# An electron affinity target and a screen of sheets that contain chlorine

Which of these 13 sheets that contain chlorine has an electron affinity of 3.998 eV, give or take 0.100 eV? One candidate at a time, HSE06@PBE calculations in GPAW answer that. All calculations start from structures already relaxed with r2SCAN+D3(BJ).

Earlier calculations give the band gap of every candidate, listed below.

```
candidate          form  band gap (eV)
CdCl2          3 layers          5.008
Bi2BrClO2      2 layers          3.333
ZnGeCl6        2 layers          3.970
AlCl3      single layer          7.095
AlClO      single layer          7.506
GaTeCl     single layer          3.185
Mg3ICl5    single layer          6.149
Cd3Br4Cl2      2 layers          4.340
Zn3CdCl8   single layer          5.743
YCl3           2 layers          6.425
AgBiCl2O   single layer          2.576
MgCd2Cl6   single layer          5.551
Cd2I3Cl        3 layers          2.891
```

Going by earlier results for sheets that contain chlorine, those with a larger band gap mostly have a smaller electron affinity. This guides which one to try. A first run on AlClO yields 1.361 eV. Since the result is below the target, I picked Bi2BrClO2, with a smaller band gap of 3.333 eV, and got 4.552 eV. From a linear estimate, the target should be near a band gap of 4.057 eV. Among the remaining crystals, ZnGeCl6 (3.970 eV) is closest and gives 4.720 eV. Here ZnGeCl6 breaks the rule of thumb, moving away from the target, so more than band gap matters. With the last result too high, CdCl2 follows (band gap 5.008 eV, which is larger), and it gives 3.899 eV. This crystal matches 3.998 eV within tolerance, which ends the search.